The search looks among 12 crystals that contain cobalt for one with a net spin moment per atom of 1.3 μB, to within 0.1 μB. Candidates are calculated one after the other with LDA in GPAW 26.7.0. The calculations start from structures that had already been relaxed with PBE.

The table below lists the density of states near the Fermi level of every candidate, taken from earlier calculations.

```
candidate           DOS within 0.2 eV of the Fermi level (states/eV per atom)
Co3SnC (Pm-3m)                                                           0.96
CoNi3B2 (Fmm2)                                                           0.76
Li2MnCoAs2 (P-4m2)                                                       0.73
CoPd (P3m1)                                                              1.00
MnCoPd (P3m1)                                                            1.65
Co3Rh (Cmmm)                                                             1.43
Co3Ni4Cu3 (P4mm)                                                         1.01
CoCu4Ag (Cm)                                                             0.98
TiCoCuPd (P4mm)                                                          0.45
HfCoNiSi2 (I-4m2)                                                        0.79
TiAlCoAg (P4mm)                                                          0.91
Mn2CoCuSb2 (R3m)                                                         0.29
```

Earlier results for crystals that contain cobalt show that those with a higher density of states near the Fermi level mostly have a larger net spin moment per atom. This guides the choice of the next candidate.

For the first candidate, HfCoNiSi2, the result is 0.0 μB.

Since the value is too low, the search turns to a higher density of states near the Fermi level, choosing MnCoPd (1.65 states/eV per atom). It gives 1.8 μB.

On a straight line through the two latest results, the target corresponds to a density of states near the Fermi level near 1.41 states/eV per atom. Next is Co3Rh, the closest of those left at 1.43 states/eV per atom. It gives 1.4 μB.

This is the crystal the search was looking for, found after three runs.